Finding the right pressure for a chosen lattice parameter a in La2Ti3Ag2O10 (I4/mmm)

We look for the pressure that gives La2Ti3Ag2O10 (I4/mmm) a lattice parameter a of 3.7470 Å, within 0.0020 Å. Each run is an LDA calculation in Quantum ESPRESSO. Runs were possible at a fixed set of settings only. These were 0, 2.5, 5, 7.5 and 10 GPa.

The search begins at 5 GPa, with a result of 3.7709 Å. It is known that pressure usually shortens the lattice parameters. With the value too high, the search turns to 10 GPa. The result there is 3.7458 Å. This is close enough to the target of 3.7470 Å. The search stops after two runs. An interpolation between the runs puts the exact value of 3.7470 Å at about 9.76 GPa.